**Finding the pressure at which InPd2Ge (C222) reaches a target lattice parameter a**

At what pressure does InPd2Ge (C222) reach a lattice parameter a of 2.97 Å, within 0.01 Å? Calculations with r2SCAN in VASP can answer that, as follows. The set of settings is fixed at 0, 2.5, 5, 7.5 and 10 GPa, and runs outside that set are not possible.

Starting at 0 GPa, the calculation gives 3.04 Å. The value so far is too high. Since pressure usually shortens the lattice parameters, the next setting to try is 5 GPa, which gives 2.96 Å.

That counts as a match for the target, and the search is finished after two runs. For reference, interpolation between the runs puts exactly 2.97 Å at about 4.37 GPa.